For B2PN (P3m1), the strain along [0001] under uniaxial stress is to be found at which the minimum optical phonon frequency equals 258.27 cm⁻¹ to within 0.60 cm⁻¹. The question is answered by calculations with PET-OMat-S, using UPET. No settings other than 0, +1, +2 and +3 % were considered in the calculations.

The first run, at +3 %, gives 253.53 cm⁻¹. The extreme setting used first gave too low a value. Consequently, only the settings on one side were left to be tried, and the run with +1 % followed, yielding 263.56 cm⁻¹. The target is estimated at about +2.1 % by a straight line through the two latest runs. The nearest setting that can be used is +2 %, and it gives 258.45 cm⁻¹. The search ends at +2 %, where 258.45 cm⁻¹ meets the target. Three runs were needed.